This memo tracks a search through 12 crystals that contain magnesium for a formation energy of −1.2327 eV/atom, within 0.0900 eV/atom. Each candidate is run separately with MACE-MPA-0 in MACE.

From earlier calculations, the candidates have the following values of volume per atom:

| candidate | volume per atom (Å³) |
|---|---|
| MgCu2O4 (I4_1/amd) | 12.13 |
| Mg2SiO4 (spinel) | 9.76 |
| MgIn2SnN4 (Pm) | 15.25 |
| Mg3B2Se6 (Pnnm) | 22.03 |
| Mg2Zn (P-6m2) | 20.18 |
| SrMgCuSb2 (P3m1) | 28.30 |
| Mg2InCuSe4 (P1) | 26.24 |
| LuMgNO (P4/mmm) | 11.83 |
| KMg2InS4 (I-42m) | 25.91 |
| MgGeO3 (Cmcm) | 9.42 |
| Mg2Zr (cubic Laves) | 22.35 |
| Na2MgSn (P6_3/mmc) | 27.57 |

For crystals that contain magnesium, earlier results point to a trend: the volume per atom and the formation energy mostly rise together. So a larger volume per atom suggests a higher formation energy, and we pick accordingly. First up is MgGeO3, with a formation energy of −2.1378 eV/atom. Below target, so on to MgIn2SnN4, where the volume per atom is larger (15.25 Å³). It gives −0.1557 eV/atom. Linear estimate from the last two results: a volume per atom of about 12.08 Å³. Among the candidates left, MgCu2O4 is closest (12.13 Å³) and gives −1.2363 eV/atom. The search is done, since this crystal is the match. Total: three runs.